Among 11 crystals that contain oxygen, I looked for one with an effective electron mass of 0.529 mₑ, within 0.010 mₑ, calculating the effective electron mass with MVS in VASP for one candidate at a time. The calculations used crystal structures that had previously been relaxed with r2SCAN.

From earlier calculations, the band gap of every candidate is already known. The values are as follows.

```
candidate        band gap (eV)
SrCaO2 (R-3m)             4.04
AlCdNO (Pmc2_1)           1.43
Sr3PbO4 (Pm-3m)           1.61
SrCaO2 (P-3m1)            3.93
SiSn3O8 (P-4m2)           3.32
AlInO3 (R3c)              3.55
SrO (rock salt)           3.91
CaO (rock salt)           4.37
CaAlNO (Pmc2_1)           2.61
Si3SnO8 (P-4m2)           4.84
MgCdO2 (I-42d)            1.94
```

Earlier results for crystals that contain oxygen show that those with a larger band gap mostly have a larger effective electron mass. I used this to guide the choice of candidates.

I began with SiSn3O8, whose effective electron mass came out as 0.411 mₑ. The result being too low, the next candidate was SrCaO2 (R-3m), which has a larger band gap (4.04 eV). It gave 0.532 mₑ. That result identifies the crystal I was looking for, and no further candidates were examined.